We look for a formation energy of -2.529 eV/atom, within 0.030 eV/atom, among 11 crystals of space group P-31c that contain fluorine. Each candidate is calculated separately. The method is PBE+U, the program VASP.

The mean atomic mass is already known for every candidate. The table lists it.

| candidate | mean atomic mass (u) |
|---|---|
| LiNiPbF6 | 43.0 |
| CaVAgF6 | 34.8 |
| VAgHgF6 | 52.6 |
| BaVAgF6 | 45.6 |
| VCdAuF6 | 52.7 |
| SrVAgF6 | 40.0 |
| SrNiAgF6 | 40.9 |
| BaLiFeF6 | 34.9 |
| SrLiNiF6 | 29.7 |
| CaCrCuF6 | 30.0 |
| CaFeAgF6 | 35.3 |

Among crystals of space group P-31c that contain fluorine, a higher mean atomic mass mostly goes with a higher formation energy. Earlier results show this. It guides our choice. Our first choice is VAgHgF6. The calculated formation energy is -2.249 eV/atom. The result is too high. A crystal with a lower mean atomic mass should help. We choose LiNiPbF6, at 43.0 u, and get -2.546 eV/atom. This is the crystal we want. It took two runs to find it.